Out of 12 crystals of the Cu3Au type, we want the one with a shear modulus of 78.97 GPa, give or take 4.00 GPa. Each candidate gets its own MACE-MPA-0 run in MACE 0.3.16.

Each candidate has a known volume per atom from earlier calculations. They are listed below.

```json
[
  {"candidate": "Cs3Sr", "volume per atom (Å³)": 96.0},
  {"candidate": "Ni3Cu", "volume per atom (Å³)": 11.2},
  {"candidate": "FeNi3", "volume per atom (Å³)": 11.2},
  {"candidate": "Mg3Al", "volume per atom (Å³)": 21.0},
  {"candidate": "K3Sr", "volume per atom (Å³)": 68.4},
  {"candidate": "Cu3Ag", "volume per atom (Å³)": 13.6},
  {"candidate": "Al3Fe", "volume per atom (Å³)": 14.0},
  {"candidate": "Fe3Pt", "volume per atom (Å³)": 13.1},
  {"candidate": "ZnPt3", "volume per atom (Å³)": 15.1},
  {"candidate": "Fe3Si", "volume per atom (Å³)": 11.3},
  {"candidate": "Rb3Sr", "volume per atom (Å³)": 81.3},
  {"candidate": "PtIr3", "volume per atom (Å³)": 14.6}
]
```

For crystals of the Cu3Au type, a larger volume per atom mostly goes with a lower shear modulus. That is what earlier results show. So it guides our choice.

For Fe3Si, the shear modulus is 57.97 GPa. That's our starting point. Below target. Next is Ni3Cu, whose volume per atom is smaller, at 11.2 Å³. We get 81.42 GPa. So this is the crystal we were looking for.